# Searching for a wanted Young's modulus across crystals of four elements

We have 14 crystals of four elements, and we want to find one with a Young's modulus of 141.6 GPa, within 6.0 GPa. The Young's modulus is calculated with PET-OMat-S in UPET, one candidate at a time.

The following table gives one value per candidate: its volume per atom, as found in earlier calculations.

```
candidate    structure  volume per atom (Å³)
ZnCd3Te2Se2         Cm                  31.2
Al3CoNiRh         Immm                  12.5
Ti4AlCuSe8       F-43m                  21.6
MnCrSeS           P3m1                  16.6
Sr4H4Br3Cl        I4mm                  21.8
Si5Ge4PbC2          Cm                  19.0
Li2Cu2WS4        I-42m                  18.4
Cd3CoCu3Ag        P4mm                  15.7
La12Mg2InPb         P1                  34.1
PtIrWMo           Pmmm                  15.2
AlGaInSb3         Pmm2                  32.2
TiCo6Si3Sn3       P3m1                  13.9
Sc2AlGaN4           Pm                  12.8
ScMn2BiO6           R3                  12.2
```

Earlier calculations on crystals of four elements show a trend that guides our choice: crystals of this kind with a larger volume per atom mostly have a lower Young's modulus.

We begin the search with MnCrSeS. The result is 81.6 GPa. Since the value is too low, a crystal with a smaller volume per atom is chosen next. This is Al3CoNiRh, with 12.5 Å³, and it gives 141.1 GPa. Because this result is within the tolerance, this crystal is the one we were looking for.